Si3Ge (P-4m2): maximum zone-centre phonon frequency without LO shift against biaxial strain in the (100) plane

The question is what biaxial strain in the (100) plane brings the maximum zone-centre phonon frequency without LO shift of Si3Ge (P-4m2) to 473.2 cm⁻¹, give or take 1.0 cm⁻¹. It is settled by PBE calculations in CP2K. The choice is restricted to -1, 0, +1 and +2 %.

The first run, at 0 %, gives 483.1 cm⁻¹. The value is above the target. With only one run the direction is unclear, so +1 % is tried next, giving 478.1 cm⁻¹. The last two runs, joined by a straight line, point to about +2.0 %. The run is made at +2 %, the nearest setting, and gives 473.2 cm⁻¹. That meets the target of 473.2 cm⁻¹ within the tolerance, so no further runs are needed.